**Locating a crystal with a given band gap among crystals of three elements**

Which of 10 crystals of three elements has a band gap of 0.92 eV, to within 0.10 eV? We calculate the band gap with r2SCAN in GPAW, one candidate at a time. The geometries used here come from an earlier relaxation with PBEsol. The candidates and their known mean atomic masses are as follows.

| candidate | structure | mean atomic mass (u) |
|---|---|---|
| ScBO3 | R-3c | 20.8 |
| NaMgAs | P4/nmm | 40.7 |
| Sn3Te2Se | I4/mmm | 115.1 |
| KFeSe2 | C2/c | 63.2 |
| GaInO3 | R-3 | 46.5 |
| Ga6As5N | P31m | 67.2 |
| Ba2PbO4 | I4/mmm | 78.0 |
| In3SbP2 | I-4m2 | 88.0 |
| TaSi2C3 | P3m1 | 45.5 |
| Ga4CO4 | Cmc2_1 | 39.4 |

Earlier results for crystals of three elements show that those with a higher mean atomic mass mostly have a smaller band gap. This guides the choice of the next candidate.

We start with NaMgAs, whose band gap comes out as 1.70 eV. The result lies above the target. We therefore move to GaInO3, with a higher mean atomic mass of 46.5 u, and obtain 2.36 eV. The result for GaInO3 moved away from the target, against the rule of thumb, so the mean atomic mass is evidently not all that counts. We continue the search. To bring the value down, we pick Ga6As5N, whose mean atomic mass of 67.2 u is higher. This yields 0.16 eV. Fitting a straight line to the last two results gives a mean atomic mass of about 60.0 u for the target. The best match left is KFeSe2, with 63.2 u, and it gives 0.98 eV. So this crystal is the answer, matching 0.92 eV closely enough.